Target: a volume per atom of 19.988 Å³ for GeSeS (P3m1), within 0.004 Å³. I vary the strain along [1-100] under uniaxial stress and calculate with LDA, using GPAW 26.7.0. The available settings are -0.5, 0, +0.5 and +1 %, and nothing in between.

First run, at +0.5 %: 20.043 Å³.
The value so far is too high. Since stretching a crystal usually gives it more volume, I moved to 0 %, which gave 20.030 Å³.
Right direction, but not far enough. I go on to −0.5 %. It gives 19.991 Å³.
That is within the tolerance, so I stop here.